Here we have 14 crystals that contain germanium, and we want the one whose shear modulus is 19.43 GPa, within 4.00 GPa. We'll compute shear modulus candidate by candidate with PBEsol in VASP. For each candidate, the volume per atom is already known from earlier calculations, as shown in the table.

| candidate | volume per atom (Å³) |
|---|---|
| GeSe2 (I-42d) | 26.83 |
| CdGeN2 (R3m) | 13.50 |
| HfGe3O8 (Immm) | 10.23 |
| Cd2SiGeO6 (R3) | 10.91 |
| Si3Ge3N8 (R3) | 10.43 |
| GeS (R3m) | 19.33 |
| Mg2SiGeO6 (R3) | 9.30 |
| HfSiGeSnO8 (I-4m2) | 11.11 |
| NiRuGe2 (Pmn2_1) | 13.92 |
| Mg8Si3Ge (Pm-3m) | 21.16 |
| GeSnO4 (Pmmm) | 10.89 |
| BaLi2GeSe4 (I-42m) | 24.93 |
| Si2GeC3 (I-4m2) | 10.84 |
| Hf3GeO8 (Immm) | 11.62 |

For crystals that contain germanium, a larger volume per atom has mostly gone with a lower shear modulus in earlier results, so that's a useful guide here.

1. First up is Si3Ge3N8: 121.07 GPa.
2. The value being too high, the search turns to BaLi2GeSe4, which has a larger volume per atom (24.93 Å³). Its calculated value is 18.68 GPa.

That's within the tolerance of the target, so we have found our crystal.